At which pressure does the change in volume per atom of CaHfAl2O6 (Imm2) reach -2.502 %? A deviation of 0.300 % is allowed. The runs use PBEsol in VASP. The settings at which a calculation may be performed are restricted to 3, 6, 9 and 12 GPa.

The first result is -4.378 %. It comes from the run at 9 GPa. The result falls short of the target. A second run is needed to find the direction. At 12 GPa the value is -5.618 %. The value moved away from the target. The direction must change. A run at 3 GPa gives -1.583 %. Draw a straight line through the last two results. It meets the target near 5.0 GPa. The closest setting is 6 GPa, which gives -3.036 %. Here the search stops without success. The results for 3 GPa and 6 GPa lie on either side of -2.502 %. No setting sits between these two. Neither result falls within the tolerance. Of the two, 6 GPa is closer, giving -3.036 %. A linear estimate places the target near 4.9 GPa.